In this protocol the maximum zone-centre phonon frequency without LO shift of 9 crystals that contain barium is calculated one crystal after the other with PBE in the unnamed code until one of them reaches 612 cm⁻¹ within 10 cm⁻¹. Earlier calculations provide the bulk modulus for every candidate, and these values are collected in the table below.

```
candidate   structure  bulk modulus (GPa)
Ba3Sn2O7       I4/mmm              108.54
BaSrPb2O6        Cmmm              101.57
BaSrPb2O6      P4/mmm              100.74
Ba2TiRuO6      P4/mmm              156.38
Ba2AuPtAs2      P-6m2               58.30
KBa4P3O        I4/mcm               30.44
BaSrSi4         P-3m1               52.82
Ba2TiPbO6      P4/mmm              122.36
BaCa4Si3       P4/mmm               36.85
```

Earlier results for crystals that contain barium show that those with a higher bulk modulus mostly also have a higher maximum zone-centre phonon frequency without LO shift, and this guides the choice of the next candidate.

For BaSrSi4, with which the search opens, the result is 399 cm⁻¹. This is too low, so the next candidate should have a higher bulk modulus. We choose Ba3Sn2O7, whose bulk modulus is 108.54 GPa, and obtain 616 cm⁻¹. The crystal therefore matches the target within the tolerance and is the one the search was looking for.